For TiPt3Si4 (Pm), we need the pressure at which its change in volume per atom comes to -0.98 % within 0.10 %. We find it with PBE runs in VASP. Any run has to use one of 1.5, 3, 4.5 and 6 GPa.

The first run, at 6 GPa, gives -3.53 %.

Since the opening run used a limiting setting and its value was too low, only one side is left to try. Running 3 GPa next gives -1.86 %.

From a straight line through the two latest results, the target should lie near 1.4 GPa. The closest setting, 1.5 GPa, gives -0.96 %.

Since this falls within the tolerance, no further run is needed.